We want to find the biaxial strain in the (0001) plane at which Sc3GaO6 (R3) has a mean nearest-neighbour distance of 2.0342 Å, with a tolerance of 0.0008 Å. To do this, we run PET-OMat-S calculations in UPET at several settings. Only a fixed set of settings is available for the runs, namely -0.5, 0, +0.5 and +1 %.

A first run at 0 % returns 2.0286 Å. The result so far is too low. Since stretching a crystal usually moves its atoms apart, the next setting should lie on the side that corrects this, so we ran +1 %, which gave 2.0390 Å. From a linear estimate based on the last two runs, about +0.54 % should reach the target. The closest setting available is +0.5 %, giving 2.0338 Å. This result meets the target within the tolerance, so we stopped the search at this point.

All runs mentioned so far appear below, listed in the order they were made.

```
strain (%)  mean nearest-neighbour distance (Å)
0                                        2.0286
1                                        2.0390
0.5                                      2.0338
```